Finding a wanted band gap among films that contain mercury

Calculations with PBEsol in VASP 6.6.1 are run on 10 films that contain mercury, one after the other, until one has a band gap of 0.40 eV within 0.05 eV.

For each candidate, the mean nearest-neighbour distance from earlier calculations is shown in the table.

| candidate | crystal structure | film | mean nearest-neighbour distance (Å) |
|---|---|---|---|
| Hg2SeS(11-20) | P3m1 | 8.5 Å | 2.5156 |
| Mg2ZnHgSe4(010) | Cm | 6.3 Å | 2.4819 |
| ScGaHgO4(11-20) | R3m | 6.7 Å | 1.9680 |
| ZnHgS2(11-20) | – | 8 Å, S at the surface | 2.3320 |
| HgP2(11-20) | P6_3/mmc | 4.9 Å | 2.4928 |
| Hg2AsI(11-20) | R3m | 9.0 Å | 2.5933 |
| MgHg4S5(100) | I-4m2 | 4.1 Å | 2.4400 |
| HgPb3Te3Se(010) | Amm2 | 12.1 Å | 2.8454 |
| HgSe(110) | zinc blende | 8.8 Å | 2.5934 |
| In2Hg(100) | – | 9 Å, Hg at the surface | 3.1385 |

For films that contain mercury, a larger mean nearest-neighbour distance mostly goes with a smaller band gap. The choice of candidate follows this.

1. The search begins with HgP2(11-20). The calculated band gap is 0.99 eV.
2. The value is above the target, so we pick a larger mean nearest-neighbour distance. HgPb3Te3Se(010) has 2.8454 Å and gives 0.89 eV.
3. Too high. Next is In2Hg(100), whose mean nearest-neighbour distance is larger at 3.1385 Å. The result is 0.00 eV.

The search stopped after three runs. According to the results and the search rule, the wanted mean nearest-neighbour distance lies between 2.8454 Å and 3.1385 Å. No untried candidate has a mean nearest-neighbour distance in this range. The closest result was 0.00 eV, for In2Hg(100).